Matching a required surface energy within a set of films that contain indium

Among 13 films that contain indium, a crystal with a surface energy of 0.67 J/m² (tolerance 0.04 J/m²) was sought. Each candidate was calculated in turn with PBEsol in the unnamed plane-wave code. The table below records the mean nearest-neighbour distance of each candidate, as obtained in earlier calculations.

| candidate | crystal structure | film | mean nearest-neighbour distance (Å) |
|---|---|---|---|
| In4Ni(110) | Ccce | 5.4 Å | 2.576 |
| Ga5InP6(010) | Cm | 11.7 Å | 2.352 |
| Al2In2S5O(100) | C2 | 13.6 Å | 2.216 |
| GaIn3N4(11-20) | R3m | 5.2 Å | 2.009 |
| In3AsPN(11-20) | P3m1 | 8.0 Å | 2.338 |
| GaInBiAs(11-20) | R3m | 6.6 Å | 2.565 |
| AlIn2SbP2(100) | Imm2 | 6.3 Å | 2.506 |
| InAu3Sb2(110) | I4/mmm | 5.6 Å | 2.735 |
| GaInAs2(11-20) | R3m | 6.2 Å | 2.491 |
| YSc2In2N5(100) | C2/m | 4.7 Å | 2.122 |
| InTlBi2(100) | Pmma | 4.8 Å | 3.229 |
| In2AsP(11-20) | R3m | 4.2 Å | 2.526 |
| AlGaIn2As3P(010) | Cm | 6.2 Å | 2.452 |

Among films that contain indium, earlier data showed mean nearest-neighbour distance and surface energy mostly moving in opposite directions: a larger mean nearest-neighbour distance usually meant a lower surface energy. Candidates were picked accordingly.

The first candidate was Ga5InP6(010), with a surface energy of 0.85 J/m². Too high. The next candidate, AlGaIn2As3P(010), had a larger mean nearest-neighbour distance (2.452 Å) and gave 0.71 J/m². The result met the target of 0.67 J/m² within the tolerance, so this was the crystal being sought.